# A search among crystals that contain lutetium for a chosen effective hole mass

Among 15 crystals that contain lutetium, which one has an effective hole mass of 1.3 mₑ to within 0.1 mₑ? We calculate the effective hole mass with PBE in VASP, taking one candidate at a time. As a starting point, earlier calculations supply the band gap of each candidate, summarised below.

```
candidate     structure  band gap (eV)
La2LuAl3O9         Cmmm            3.3
CsLuS2             R-3m            2.1
LuV2BiO8            I-4            2.3
LuTaO4             Cmmm            2.6
LuScO3               R3            4.3
CsRbLu2Se4           P1            2.0
LuTaSi2O8           I-4            3.4
KLuTi2O6           Amm2            2.4
La2LuAlO6            Cm            3.2
LaLuTa2O8            C2            4.0
LaLuSc2O6        P4/mmm            2.7
RbLuTi2O6          Amm2            2.5
LaLuTl2S4          C2/m            1.7
LaLuSe3          P2_1/m            1.5
Lu2AlGaIn2N6         Pm            1.4
```

For crystals that contain lutetium, earlier results indicate that the effective hole mass is mostly larger where the band gap is larger. The choice of candidates follows this trend.

1. Starting with LaLuTa2O8, we obtain an effective hole mass of 2.0 mₑ.
2. This is too high, so the next candidate should have a smaller band gap. We take La2LuAlO6, with a band gap of 3.2 eV, and obtain 2.0 mₑ.
3. Too high. Following the rule of thumb, we move to a smaller band gap and calculate LuV2BiO8 (2.3 eV), which gives 1.4 mₑ.

This value lies within the tolerance of the target, so this crystal is the one we were looking for.